The maximum zone-centre phonon frequency without LO shift of Mg2TeSe (I-42d) is to be brought to 317.3 cm⁻¹, within 1.0 cm⁻¹, by varying the biaxial strain in the (001) plane. Each run is an r2SCAN calculation in the unnamed plane-wave code. Runs are possible only at the following settings: -2.4, -1.2, 0, +1.2 and +2.4 %.

Starting at 0 %, the result is 304.5 cm⁻¹. Since the value is too low and the direction is not yet known, the next run is at -1.2 %. It gives 311.0 cm⁻¹. A linear estimate from the last two runs gives about -2.4 %. The next run uses the nearest setting, -2.4 %, and gives 317.6 cm⁻¹. This matches the target of 317.3 cm⁻¹ within the tolerance, so the search ends after three runs.